Finding the strain along [0001] under uniaxial stress that gives Zn2TeSe (R3m) a chosen minimum direct gap

For Zn2TeSe (R3m), we look for the strain along [0001] under uniaxial stress at which the minimum direct gap equals 2.147 eV within 0.004 eV. Each run uses PBE0@PBE in GPAW. The geometries rest on PBEsol, with which we relax each crystal before the calculations reported here. Our calculations admit no settings other than -2, -1, 0, +1 and +2 %.

A first calculation at 0 % returns 2.104 eV.

This value is too low, and one run does not tell us which way to go, so we add a second run at +2 %. It gives 2.012 eV.

A linear estimate from the last two runs places the target near −0.9 %. We run at −1 %, the closest available setting, and obtain 2.135 eV.

The last step goes the right way but not far enough, so we move on to −2 %. It gives 2.155 eV.

Both −2 % and −1 %, two adjacent settings, miss the tolerance, although their results enclose the target 2.147 eV. The best available choice is −2 %, with 2.155 eV. Linear interpolation between the two results gives about −1.6 % as the point where the target lies.